Which biaxial strain in the (001) plane gives SiGe3 (P-4m2) a bulk modulus of 81.6 GPa, within 1.0 GPa? Runs with PBEsol in Quantum ESPRESSO 7.5 are used to find it. Runs are available only at -3, -1.5, 0, +1.5 and +3 %.

The first run, at 0 %, gives 74.8 GPa.
This is too low. One run does not show which way to go, so a second run is made at +3 %. It gives 62.0 GPa.
The last two runs, joined by a straight line, point to about -1.6 %. The next run is at -1.5 %, the nearest setting. It gives 81.5 GPa.
This is within the tolerance of the target, so the search stops.

The following table gives every run from the text above. The rows follow the order of the runs.

```
strain (%)	bulk modulus (GPa)
0	74.8
3	62.0
-1.5	81.5
```